# Selecting from crystals of space group C222 by effective electron mass

Calculations with PBEsol in VASP 6.6.1 were made, one candidate at a time, to find which of 8 crystals of space group C222 reached an effective electron mass of 0.128 mₑ, within 0.030 mₑ.

Values of the minimum direct gap for all candidates came from earlier calculations and are shown below.

| candidate | minimum direct gap (eV) |
|---|---|
| Sn2CO6 | 1.73 |
| Al2InAs3 | 1.05 |
| GeC2O6 | 4.28 |
| AlGa2In3P6 | 1.16 |
| Si2CO6 | 6.02 |
| Ge2CO6 | 3.47 |
| Hf3TiO8 | 3.05 |
| TiSi3O8 | 3.25 |

Earlier results for crystals of space group C222 showed that those with a larger minimum direct gap mostly had a larger effective electron mass, and this guided the choice of candidates.

The search began with Al2InAs3, which gave 0.081 mₑ.

Since the result was too low, the next candidate was chosen with a larger minimum direct gap. This was AlGa2In3P6 (1.16 eV), which gave 0.107 mₑ.

This crystal met the target within the tolerance, which concluded the search after two runs.